**The share of Te replaced by Bi that gives BeTe (wurtzite) a chosen lattice parameter c**

Calculations with PBEsol, run in GPAW, were used to find the share of Te replaced by Bi that brings the lattice parameter c of BeTe (wurtzite) to 6.523 Å, allowing a deviation of 0.010 Å. Calculations for this entry are available only at 0, 5.56, 12.5 and 25 %.

The search begins at 12.5 %, where the result is 6.612 Å. The value is too high so far, and with a single data point the direction is not yet known. The second run, at 5.56 %, comes out at 6.560 Å.

A straight line through the last two runs reaches the target at about 0.6 %. The nearest available setting is 0 %, which gives 6.527 Å. With this the result falls inside the tolerance, so no further runs are needed.